Search among crystals with the Heusler structure for a target density

Sought is the crystal among 11 crystals with the Heusler structure with a density of 9.02 g/cm³, within 0.30 g/cm³. The density is calculated one candidate at a time with PBE in the unnamed plane-wave code.

Each candidate is listed below together with its known mean atomic mass.

| candidate | mean atomic mass (u) |
|---|---|
| MnNi2Hg | 93.2 |
| Ni2AgSn | 86.0 |
| MnGaCo2 | 60.6 |
| MnPd2Sb | 97.4 |
| TiCo2Mo | 65.4 |
| Mg2ZnAg | 55.5 |
| Ni2AuSn | 108.3 |
| Ni2WSb | 105.7 |
| TiAl2Ni | 40.1 |
| MnPd2Ge | 85.1 |
| MnRh2Sn | 94.9 |

Among crystals with the Heusler structure, a higher mean atomic mass has mostly been found together with a higher density in earlier calculations, and the search is guided accordingly.

MnRh2Sn is calculated first, giving 10.12 g/cm³. Since the value is too high, MnPd2Ge is calculated next for its lower mean atomic mass of 85.1 u. The result is 9.39 g/cm³. The result is too high. TiCo2Mo, whose mean atomic mass is lower at 65.4 u, follows and gives 8.05 g/cm³. No crystal meeting the target of 9.02 g/cm³ was found. The results and the search rule place the required mean atomic mass in the interval from 65.4 u to 85.1 u, and this interval is not reached by any candidate not yet computed. The result closest to it was that of MnPd2Ge, with 9.39 g/cm³.